## Searching crystals that contain tin for a wanted density of states at the Fermi level

Question: which of these 8 crystals that contain tin reaches a density of states at the Fermi level of 0.36 states/eV per atom, within 0.01 states/eV per atom? We answer it with PBEsol in SIESTA, one candidate per run.

Earlier calculations provide one more number per candidate, the volume per atom. See the table.

| candidate | volume per atom (Å³) |
|---|---|
| MgSn3 (P6_3/mmc) | 25.33 |
| Au3Pd3Sn2 (Pm) | 17.24 |
| Cu3Au3Sn2 (Pm) | 16.60 |
| Ag3Au3Sn2 (Pm) | 18.56 |
| Pt3Sn (Cu3Au type) | 16.18 |
| PtSn (NiAs type) | 20.33 |
| Sn9Pb (C2) | 27.88 |
| HgSnPb2 (Cm) | 27.26 |

Earlier results for crystals that contain tin show a pattern. Those with a larger volume per atom mostly have a higher density of states at the Fermi level. This guides our choice.

We start with HgSnPb2. Its density of states at the Fermi level comes out as 0.49 states/eV per atom. Too high. We move to a smaller volume per atom and choose PtSn, whose volume per atom is 20.33 Å³. The result is 0.37 states/eV per atom. The search ends here, after two runs. This is the crystal we looked for.